NiPt (P4/mmm): the thickness of a film with (110) faces that gives a mean nearest-neighbour distance of 2.6196 Å within 0.0007 Å is sought. Each run uses PET-OMat-S in UPET. The available settings are 5.7, 9.5, 13.3 and 17.1 Å, and no others can be run.

Starting at 13.3 Å: 2.6157 Å.

The value falls short of the target. A probe at 17.1 Å returns 2.6195 Å.

This result is close enough to 2.6196 Å, and the search ends.